For SnBiSbTe4 (single layer), which strain along the line at right angles to a shortest lattice vector under uniaxial stress brings the electron affinity to 4.59 eV, within 0.01 eV? We calculate it with PBEsol, using SIESTA. The atoms sit where a prior PBE relaxation put them. Any run has to use one of 0, +1, +2 and +3 %. Settings in between are not available.

The first run, at +1 %, gives 4.44 eV. This is below the target, and one run is not enough to know which way to move. At 0 % the result is 4.38 eV.

Drawing a line through the last two points puts the target near +3.5 %. We take +3 %, the closest option, and get 4.59 eV. That is inside the tolerance. No further runs are needed.